The aim is to identify one of 15 crystals that contain boron with a transverse speed of sound of 4.64 km/s, accurate to 0.10 km/s, and PET-OMAD-S calculations in UPET 0.3.1 are carried out candidate by candidate.

As a starting point, the mean nearest-neighbour distance of every candidate is available from earlier calculations, and these values are given in the following table.

| candidate | mean nearest-neighbour distance (Å) |
|---|---|
| InBO3 (R-3c) | 1.54 |
| Mn2B (I4/mcm) | 2.10 |
| GaB12C2 (R-3m) | 1.69 |
| InB2N3 (P3m1) | 1.62 |
| Ga2BP3 (Cc) | 2.10 |
| TiB (Pnma) | 2.07 |
| GaB2SbP2 (P3m1) | 2.10 |
| BNO4 (I-4) | 1.39 |
| Al2InBSb2As2 (Amm2) | 2.39 |
| AlB2As3 (I-4m2) | 2.16 |
| ScAlGaBP4 (P1) | 2.19 |
| HfAlB4 (Pmmm) | 1.98 |
| HfAl3B8 (P6/mmm) | 1.95 |
| In2B3N5 (Imm2) | 1.69 |
| BP (zinc blende) | 1.96 |

Since earlier results for crystals that contain boron show that those with a larger mean nearest-neighbour distance mostly have a lower transverse speed of sound, the mean nearest-neighbour distance of each candidate offered a guide to where its transverse speed of sound would lie.

The first calculation, for GaB2SbP2, returns 3.78 km/s.

The value lies below the target, which points to a candidate whose mean nearest-neighbour distance is smaller. For HfAl3B8, with 1.95 Å, the result is 4.65 km/s.

As this result meets the target within the tolerance, this crystal is the one being looked for, and the search was complete after two runs.